Using PySCF at the LDA level, we calculate the density of states near the Fermi level of 10 crystals that contain tungsten one at a time until a value of 0.41 states/eV per atom, within 0.01 states/eV per atom, is found. All structures had been optimised with PBE+D3(BJ) before the present calculations.

The candidates and their known values of the mean atomic mass are given in the following table.

| candidate | structure | mean atomic mass (u) |
|---|---|---|
| TaWTe2Se2 | P-6m2 | 129.66 |
| W2Se | P4/nmm | 148.88 |
| TaWSeS3 | P3m1 | 89.99 |
| NbWSe3S | P3m1 | 90.95 |
| NbWTe2Se2 | P3m1 | 114.98 |
| NbWSe2S2 | P3m1 | 83.13 |
| VWSe2S2 | P-6m2 | 76.14 |
| ReWS4 | P-6m2 | 83.05 |
| TaWSe3S | P3m1 | 105.63 |
| ReWTe2S2 | P-6m2 | 114.89 |

Among crystals that contain tungsten, previous calculations show that a higher mean atomic mass generally accompanies a higher density of states near the Fermi level. The selection is informed by this correlation. The search starts with NbWTe2Se2, yielding 0.56 states/eV per atom. Since the result lies above the target, the next candidate should have a lower mean atomic mass. The choice is TaWSeS3 (89.99 u), giving 0.39 states/eV per atom. The last two results, joined by a straight line, point to a mean atomic mass of about 92.93 u. Among the candidates left, NbWSe3S is nearest, with 90.95 u, and gives 0.45 states/eV per atom. On the basis of the results obtained and the rule guiding the search, the sought crystal is expected to have a mean atomic mass between 89.99 u and 90.95 u. None of the remaining untested candidates falls within this interval, and the search therefore ends without a match after three runs. The closest result was obtained for TaWSeS3, at 0.39 states/eV per atom.